We want the biaxial strain in the (10-10) plane at which CoNiC2O6 (R-3) has a strain normal to the plane of 1.04 %, to within 0.10 %. To find it we run PET-OMat-S in UPET at several settings. Runs are possible only at -1.6, -0.8, +0.8 and +1.6 %.

The first run, at +0.8 %, gives −0.48 %. The current result is too low. It helps to recall that a crystal that is stretched in a plane usually gets thinner across it. Following that, we moved to −1.6 %, with a result of 1.03 %. This is within the tolerance, and the search is complete after two runs.